Target: a minimum direct gap of 2.3 eV, within 0.1 eV, for one of 10 films with (110) faces. Calculations are done one at a time with r2SCAN in the unnamed code. Listed here: mean nearest-neighbour distance for every candidate, taken from earlier calculations.

| candidate | crystal structure | film | mean nearest-neighbour distance (Å) |
|---|---|---|---|
| Sc4InN5(110) | I4/mmm | 9.1 Å | 2.1974 |
| GeO2(110) | rutile | 15.7 Å | 1.8506 |
| Mg2As2O7(110) | C2/m | 15.5 Å | 1.7416 |
| TaBO4(110) | I4_1/amd | 13.2 Å | 1.5675 |
| BeSnAs2(110) | I-42d | 4.0 Å | 2.2941 |
| Y2Si2O7(110) | C2/m | 16.3 Å | 1.7352 |
| BAs(110) | zinc blende | 11.8 Å | 2.0432 |
| ScAlN2(110) | P4/mmm | 6.4 Å | 2.0634 |
| Ba4P2O(110) | Cmce | 6.5 Å | 2.7607 |
| InAs(110) | zinc blende | 15.1 Å | 2.6308 |

Among films with (110) faces, a larger mean nearest-neighbour distance mostly goes with a smaller minimum direct gap, according to earlier results. The choice follows this.

The first calculation, for Sc4InN5(110), gives 1.2 eV.

The result lies below the target. The next candidate therefore has a smaller mean nearest-neighbour distance: BAs(110), at 2.0432 Å, which gives 1.5 eV.

By a straight-line estimate the target lies at a mean nearest-neighbour distance of about 1.6320 Å. Next is TaBO4(110) (1.5675 Å), the closest left: 3.8 eV.

Linear estimate: target at a mean nearest-neighbour distance near 1.8777 Å. Of the remaining candidates, GeO2(110) at 1.8506 Å comes closest. Result: 2.2 eV.

Close enough to 2.3 eV, so this crystal is the answer. Stopped after four runs.